Picking a crystal from crystals that contain lithium by its band gap

In this example we had 12 crystals that contain lithium and wanted to find one with a band gap of 3.02 eV, within 0.10 eV. We calculated the band gap with vdW-DF-C09 in SIESTA, one candidate at a time.

Before starting, we collected the mean nearest-neighbour distance of every candidate from earlier calculations, as shown in the following table.

```
candidate         structure  mean nearest-neighbour distance (Å)
Li2SbPO6                R-3                                 1.80
KLi2AuO2               I4mm                                 2.10
KLiTe                P4/nmm                                 3.07
LiNbO3                  R3c                                 1.93
Li3In2                 R-3m                                 2.85
LiH2N                  Pccn                                 1.32
LiAsBr4                R-3m                                 2.74
Li2TaNbO6                R3                                 1.94
LiH2N                   I-4                                 1.31
Li6NbAsO8                P2                                 1.95
LiMo3Se6              P-3m1                                 2.57
LiNbO3     cubic perovskite                                 2.13
```

We used a trend seen in earlier results for crystals that contain lithium: those with a larger mean nearest-neighbour distance mostly had a smaller band gap. This guided which candidate we picked.

1. Our first calculation was for Li3In2, which gave 0.00 eV.
2. Since the value was too low, the next candidate needed a smaller mean nearest-neighbour distance. We took Li2SbPO6 (1.80 Å), which gave 1.95 eV.
3. This was too low, so next we chose a crystal with a smaller mean nearest-neighbour distance: LiH2N (Pccn), whose mean nearest-neighbour distance is 1.32 Å. It gave 2.99 eV.

Since this matched the target of 3.02 eV closely enough, we had found the crystal we wanted.